In-plane stress of SiO2 (P3_221) as a function of biaxial strain in the (0001) plane

Question: at which biaxial strain in the (0001) plane does the in-plane stress of SiO2 (P3_221) reach 1.06 GPa, within 0.10 GPa? The answer is obtained from LAK calculations in VASP. Calculations are available only at -1, -0.5, +0.5 and +1 %.

The search begins at -0.5 % with a result of -0.50 GPa.

It is known that more stretching needs more tensile stress. As the value so far is too low, the search continued with +1 %. The result was 1.00 GPa. This meets the target within the tolerance. No further runs were made.